Finding the biaxial strain in the (100) plane at which Zn5HgTe6 (Cm) reaches a chosen density

This part asks at which biaxial strain in the (100) plane the density of Zn5HgTe6 (Cm) comes to 6.16 g/cm³, with a tolerance of 0.02 g/cm³. To answer this, calculations were run with r2SCAN in VASP. Calculations can only be carried out at the following settings: -3, -2, -1 and 0 %.

The value at 0 %, the first setting tried, is 6.05 g/cm³. At this stage the value is too low. Since stretching a crystal usually lowers its density, the search moved to −2 %, and the calculation there gave 6.22 g/cm³. Following a straight line through the last two points, the target should be reached at about −1.3 %. At −1 %, the closest setting available, the result is 6.13 g/cm³. In the end, no setting meets the tolerance. The target of 6.16 g/cm³ is bracketed by the neighbouring settings −2 % and −1 %, of which −1 % is closer, giving 6.13 g/cm³. If the result changes linearly between them, the target would be reached at about −1.3 %.

To make the steps easier to follow, every run described above is listed in the table below in the order it was made.

```
strain (%)  density (g/cm³)
0                      6.05
−2                     6.22
−1                     6.13
```